# Matching a wanted Debye temperature among crystals of space group P4/mmm that contain tin

Using PET-OMat-S in UPET, I searched 8 crystals of space group P4/mmm that contain tin for a Debye temperature of 304.07 K, within 6.00 K, one calculation at a time.

I started from earlier calculations, which provide the mean nearest-neighbour distance of every candidate, as listed below.

```
candidate   mean nearest-neighbour distance (Å)
GaSnTe2                                  3.0944
Co2AuSn                                  2.7012
SnPbSe2                                  3.0716
AuPd2Sn                                  2.8778
CdSnSeO2                                 2.3284
SnPbTe2                                  3.2485
Cs2SnPbCl6                               3.0611
CsSnI2Cl                                 3.2306
```

Among crystals of space group P4/mmm that contain tin, earlier results suggest that a larger mean nearest-neighbour distance mostly goes with a lower Debye temperature. That gave me a way to choose.

I began with Cs2SnPbCl6 and got 160.48 K. The value is too low, so the next candidate has a smaller mean nearest-neighbour distance: CdSnSeO2, at 2.3284 Å, giving 325.20 K. Since the value is too high, I chose Co2AuSn, with a mean nearest-neighbour distance of 2.7012 Å, which is larger. The result is 304.80 K. That meets the target of 304.07 K, so this crystal is the one.